Picking a crystal by its volume per atom: a look at crystals of two elements

Among 12 crystals of two elements, we calculate the volume per atom of one candidate at a time with CHGNet 0.3.0 in the chgnet package, looking for one within 0.60 Å³ of 18.67 Å³.

What we already know is the mean atomic mass of each crystal:

```
candidate    structure  mean atomic mass (u)
CoN        zinc blende                    36
Ge7Sn               Cm                    78
MgAg         CsCl type                    66
AlRu         CsCl type                    64
ScZn         CsCl type                    55
ScS          rock salt                    39
VH2           fluorite                    18
PbTe         NiAs type                   167
FeGe            P6/mmm                    64
Co5Ni             P2/m                    59
TiCo2      cubic Laves                    55
TaP             I4_1md                   106
```

Past results for crystals of two elements point the way, since a higher mean atomic mass in these crystals has mostly come with a larger volume per atom.

The first candidate is ScS, with a volume per atom of 17.85 Å³. The result is below the target, so we turn to a crystal with a higher mean atomic mass, namely ScZn (55 u), which gives 18.73 Å³. That settles it: this crystal is the one we were after.